Matching a wanted band gap within crystals of space group R-3m

Search over 12 crystals of space group R-3m for a band gap of 1.8 eV, within 0.2 eV. One G0W0@PBE calculation per candidate, run in VASP. Before the calculations, each structure was relaxed using PBEsol. The mean atomic mass is already known for every candidate:

```
candidate  mean atomic mass (u)
NaYS2                     44.00
Rb3Au3Sb2                136.35
KYS2                      48.03
LiYS2                     39.99
Pb2TeSe                  155.24
NaInS2                    50.48
CaSnS2                    55.73
MgCN2                     16.08
NaSbN2                    43.19
GaInN2                    53.14
MgS2                      29.48
BaCdF4                    54.29
```

The choice of candidates follows a trend seen earlier for crystals of space group R-3m. Those with a higher mean atomic mass mostly have a smaller band gap. NaSbN2 is calculated first and gives 2.6 eV. Above target. Next is CaSnS2, with a higher mean atomic mass of 55.73 u: 1.8 eV. That is within the tolerance around the target of 1.8 eV, so this crystal is the answer. The search took two runs.